Here, 11 crystals of space group Amm2 are candidates, and the task is to find one whose transverse speed of sound is 4.09 km/s, within 0.20 km/s. Transverse speed of sound is calculated for each in turn with PBEsol in Quantum ESPRESSO 7.5.

The mean atomic mass of each candidate is already known and is listed below.

| candidate | mean atomic mass (u) |
|---|---|
| K4Ag2BiAs | 82.00 |
| TiSi3C4 | 22.52 |
| CsRbCu2O4 | 51.18 |
| ZnCd3TeSe2S | 90.03 |
| Mg4H7F | 10.27 |
| ZrSi3C4 | 27.94 |
| HfSi3C4 | 38.85 |
| ZnSiO3 | 28.29 |
| Al4AsP3 | 34.47 |
| RbKCu2O4 | 39.46 |
| AlGaB2N4 | 21.79 |

For crystals of space group Amm2, earlier results indicate that the transverse speed of sound is mostly lower where the mean atomic mass is higher, which informs the choice of candidate.

The first candidate is K4Ag2BiAs, with a transverse speed of sound of 1.48 km/s. Too low. Next comes RbKCu2O4, whose mean atomic mass is lower at 39.46 u, and it gives 2.11 km/s. Since the result is too low, Mg4H7F is chosen for its lower mean atomic mass (10.27 u). It gives 4.53 km/s. From a linear estimate through the last two results, the target lies near a mean atomic mass of 15.58 u. The closest remaining candidate is AlGaB2N4, at 21.79 u, giving 6.36 km/s. Against the rule of thumb, AlGaB2N4 lies further from the target, which shows that mean atomic mass alone does not decide. The search continues. Since the result is too high, HfSi3C4 is chosen for its higher mean atomic mass (38.85 u). It gives 4.01 km/s. With the target of 4.09 km/s met within the tolerance, this crystal is the one that was looked for.